Task: find the strain along [0001] under uniaxial stress at which the mean nearest-neighbour distance of AlCu (WC type) reached 2.5843 Å, within 0.0010 Å. Calculations were run with PBE in the unnamed code. Runs were possible only at -2.25, -1.5, -0.75 and 0 %.

Started at 0 %. Result: 2.5939 Å. Result too high. Because stretching a crystal usually moves its atoms apart, the search moved to -1.5 %, which returned 2.5744 Å. A straight line through the last two runs reached the target at about -0.74 %. The nearest available setting was -0.75 %, which gave 2.5840 Å. The search ended here, since the result was inside the tolerance. Total: three runs.